A target lattice parameter a of 5.438 Å for Ge (diamond), within 0.010 Å, is approached by varying the share of Ge replaced by Si, with each run computed using PET-MAD-S 1.6 in UPET. Runs could be performed at 0, 37.5, 50, 87.5 and 100 % only.

At 37.5 %, a value of 5.584 Å is obtained. This exceeds the target, and with only one run available the direction of change is unknown. A run at 50 % gives 5.554 Å.

A linear estimate from the last two runs places the target near 98 %, so the closest available setting, 100 %, is used next and yields 5.445 Å. With this value, the target of 5.438 Å is reached within the tolerance after three runs, and the search was stopped.